Which of 8 crystals that contain tin has a band gap of 3.6 eV, within 0.1 eV? Candidates are calculated one at a time with MS2 in GPAW. The crystal structures had been relaxed with PBE+D3(BJ) before these calculations.

Each candidate is listed below with its known mean atomic mass.

| candidate | mean atomic mass (u) |
|---|---|
| TiSnS4 (P3m1) | 49 |
| SnF4 (I4/mmm) | 39 |
| VSn2Se4S2 (C2/m) | 74 |
| NbReSn2S8 (Pmm2) | 64 |
| Sn2SeS3 (Cm) | 69 |
| NbMoSn2S8 (Pmm2) | 57 |
| TiSnF8 (Cmmm) | 32 |
| TiSnTe4 (P3m1) | 113 |

Among crystals that contain tin, a higher mean atomic mass has mostly gone together with a smaller band gap in earlier results, and the choice was made accordingly.

1. Starting with VSn2Se4S2, the calculated band gap is 0.0 eV.
2. The value is under the target. Next is TiSnF8, whose mean atomic mass is lower, at 32 u. The result is 4.2 eV.
3. A straight line through the last two results puts the target at a mean atomic mass of about 38 u. Of the crystals left, SnF4 comes nearest, at 39 u, and gives 3.6 eV.

The result matches the target of 3.6 eV, so this is the crystal sought. The search took three runs.